Which of these 9 crystals of space group R-3m that contain tellurium reaches a band gap of 1.06 eV, within 0.08 eV? We find out by running r2SCAN in the unnamed code on one candidate after another. The table lists the volume per atom of each candidate, as known from earlier calculations.

| candidate | volume per atom (Å³) |
|---|---|
| Sr2TeSe | 34.2 |
| GaGeTe | 28.7 |
| ScAgTe2 | 26.9 |
| SrCaTe2 | 35.0 |
| Ba2TeS | 38.2 |
| Te | 32.4 |
| LaCuTe2 | 29.3 |
| As2Te | 24.1 |
| BiTe | 33.3 |

Earlier results give a guide for crystals of space group R-3m that contain tellurium: when the volume per atom is larger, the band gap is mostly larger as well.

The first candidate, SrCaTe2, comes out at 2.05 eV.

The value is too high. Going to a smaller volume per atom, the next candidate is LaCuTe2 at 29.3 Å³, giving 1.02 eV.

Close enough to 1.06 eV. This crystal is the one we were after.